### Selection among crystals of space group Imm2 by minimum direct gap

This section searches 14 crystals of space group Imm2 for a minimum direct gap of 2.2 eV within 0.1 eV, calculating one candidate at a time with r2SCAN in VASP 6.6.1. The formation energy of each candidate is known from earlier calculations and is listed in the following table.

```
candidate    formation energy (eV/atom)
Cd4HgTe3Se2                      -0.540
Ga2SeS2                          -0.767
Zn2CdS3                          -0.911
Si4GeSn                           0.066
Hf2SiGeO8                        -3.006
GaB2As3                          -0.098
Ga3Sb2P                          -0.287
AlGa4As4P                        -0.505
Al3Sb2As                         -0.360
Ga2InSb2As                       -0.289
TiSi2GeO8                        -2.699
Al5SbAs2P2                       -0.563
Ga3P2N                           -0.431
Mg4Cd3O7                         -2.150
```

Earlier results for crystals of space group Imm2 show that those with a higher formation energy mostly have a smaller minimum direct gap. This guides the choice of the next candidate.

Starting with Si4GeSn, one obtains 0.6 eV. The value lies below the target. Choosing a lower formation energy, the next candidate is Mg4Cd3O7 at -2.150 eV/atom, giving 1.7 eV. The result falls short of the target. The next candidate is therefore TiSi2GeO8, whose formation energy is lower at -2.699 eV/atom. Its result is 2.3 eV. This is the crystal that was looked for, and the search stops here.